Using VASP 6.6.1 with rev-vdW-DF2, we vary the biaxial strain in the (100) plane for GeF2 (P2_12_12_1) until its in-plane stress comes to 0.147 GPa, within 0.030 GPa. The available runs cover -1, -0.5, +0.5 and +1 % and no other settings.

We start at -1 % and obtain -0.264 GPa.

So far the result is too low. It is known that more stretching needs more tensile stress. This points to -0.5 % as the next setting, which yields -0.145 GPa.

Drawing a straight line through the last two points gives about +0.73 %. The nearest setting we can use, +0.5 %, yields 0.157 GPa.

That meets the target of 0.147 GPa within the tolerance. The search ends after three runs.